**On the biaxial strain in the (10-10) plane required for a given maximum zone-centre phonon frequency without LO shift of ZnHgS2 (P3m1)**

The aim was a maximum zone-centre phonon frequency without LO shift of 343.7 cm⁻¹ for ZnHgS2 (P3m1), to within 0.6 cm⁻¹, by adjusting the biaxial strain in the (10-10) plane. The calculations used PET-OMAD-S+D3(BJ) in UPET 0.3.1. Please keep in mind that only -1, -0.5, 0, +0.5 and +1 % can be computed. Intermediate settings are not accessible.

At 0 %, the calculation gives 340.3 cm⁻¹.

Because the result is too low and the trend is not yet known, I ran a second calculation at -1 %. The result was 346.0 cm⁻¹.

Linearly, the target would be reached at about -0.60 %. The nearest setting available is -0.5 %, and it yields 343.3 cm⁻¹.

This meets the target within the tolerance. The search is complete after three runs.

Below is a summary of every run mentioned above, listed in the order in which it was made.

| strain (%) | max. phonon at Γ, no LO shift (cm⁻¹) |
|---|---|
| 0 | 340.3 |
| -1 | 346.0 |
| -0.5 | 343.3 |